I looked for a crystal among 9 crystals that contain tungsten with a transverse speed of sound of 1.8 km/s, within 0.1 km/s, calculating the transverse speed of sound for one candidate at a time with PET-OMAD-S in UPET. For reference, the candidates and their volume per atom, known from earlier calculations, are:

| candidate | volume per atom (Å³) |
|---|---|
| CrW (CsCl type) | 13.5 |
| AlW3 (Pm-3n) | 15.2 |
| VWSi2 (Pmm2) | 13.7 |
| SrWO4 (I4_1/a) | 14.4 |
| Mg3W2 (Fmmm) | 17.3 |
| Ni8WMo (P4/m) | 11.3 |
| ZnWPb2O6 (Fm-3m) | 12.7 |
| HfWSi2 (P4/mmm) | 15.6 |
| WSe3 (P2_1/c) | 22.1 |

In earlier results for crystals that contain tungsten, the ones whose volume per atom is larger mostly have a transverse speed of sound that is lower. This trend, which I apply only within crystals that contain tungsten, guided the choice. Starting with AlW3, I obtain 2.9 km/s. Since the result exceeds the target, the next candidate has a larger volume per atom. I took WSe3 (22.1 Å³) and obtained 1.8 km/s. That is within the tolerance of the target, and I stopped the search at this crystal.